The target is a lattice parameter a of 4.055 Å, with a tolerance of 0.030 Å. The candidates are 9 crystals with the cubic perovskite structure. The lattice parameter a comes from PBE calculations in VASP, one crystal at a time. Each candidate is listed below with its mean atomic mass, which is already known.

<table>
<tr><th>candidate</th><th>mean atomic mass (u)</th></tr>
<tr><td>CdNiSe3</td><td>81.6</td></tr>
<tr><td>BeSnI3</td><td>101.7</td></tr>
<tr><td>AgPdCl3</td><td>64.1</td></tr>
<tr><td>HfTiS3</td><td>64.5</td></tr>
<tr><td>LaRhS3</td><td>67.6</td></tr>
<tr><td>ZrHfSe3</td><td>101.3</td></tr>
<tr><td>MnIrB3</td><td>55.9</td></tr>
<tr><td>KTaSe3</td><td>91.4</td></tr>
<tr><td>PtTeS3</td><td>83.8</td></tr>
</table>

For crystals with the cubic perovskite structure, the mean atomic mass and the lattice parameter a mostly rise together. Earlier results show this. The choice of the next candidate follows it.

Starting with HfTiS3 gives 4.603 Å. Too high. MnIrB3 is chosen next for its lower mean atomic mass of 55.9 u. The result is 4.074 Å. That is close enough to 4.055 Å. This crystal is the one looked for.